The task is to find, among 11 crystals that contain lead, a crystal whose band gap is 4.2 eV within 0.2 eV. We use PBE0@PBE in GPAW 26.7.0 and calculate one candidate after the other. The crystal structures had been relaxed with PBE before these calculations. The table below lists the mean atomic mass of each candidate, which is already known.

| candidate | structure | mean atomic mass (u) |
|---|---|---|
| CsSnPbI5 | Fmmm | 136.7 |
| Si2Ge3PbN8 | Pm | 42.4 |
| HfPbO3 | cubic perovskite | 86.7 |
| SiPbO3 | cubic perovskite | 56.7 |
| PbF2 | Pnma | 81.7 |
| Ba2Zn3PbO6 | C2 | 64.5 |
| GePbI4 | C2/m | 131.2 |
| Pb4AsTe2Br | P-1 | 154.9 |
| ZnPbTeSe | P3m1 | 119.8 |
| Pb3TeSeS | Imm2 | 143.4 |
| Ca3PbF8 | Pm-3m | 40.0 |

Earlier results for crystals that contain lead show that those with a higher mean atomic mass mostly have a smaller band gap. We use this to guide the choice.

The first candidate is CsSnPbI5, and its band gap comes out as 3.1 eV. Too low. Next is GePbI4, whose mean atomic mass is lower, at 131.2 u. Its result is 2.5 eV. With GePbI4, the result moved the wrong way. The rule of thumb does not always hold, so other things besides the mean atomic mass matter. The search continues. We need a higher result, which points to a lower mean atomic mass. PbF2, with 81.7 u, gives 6.4 eV. From a linear estimate based on the last two runs, the target should lie at a mean atomic mass near 109.6 u. The closest candidate left is ZnPbTeSe, with 119.8 u. Its result is 1.8 eV. Fitting a straight line through the last two results, the target lies near a mean atomic mass of 99.9 u. So we try HfPbO3, with a mean atomic mass of 86.7 u, and obtain 4.2 eV. That is close enough to the target of 4.2 eV, so the search ends with this crystal after five runs.